Ga3AlN4 (Cm): biaxial strain in the (001) plane required for a given mean nearest-neighbour distance

Problem: at which biaxial strain in the (001) plane does the mean nearest-neighbour distance of Ga3AlN4 (Cm) reach 1.9459 Å, within 0.0010 Å? Calculations with PBE in VASP answer this. Admissible settings: 0, +1, +2 and +3 %. No intermediate values can be computed.

Starting at 0 % gives 1.9381 Å.

The current result is too low. It is known that stretching a crystal usually moves its atoms apart. The search therefore moves to +1 %, which yields 1.9458 Å.

The tolerance is met, so no further run is needed.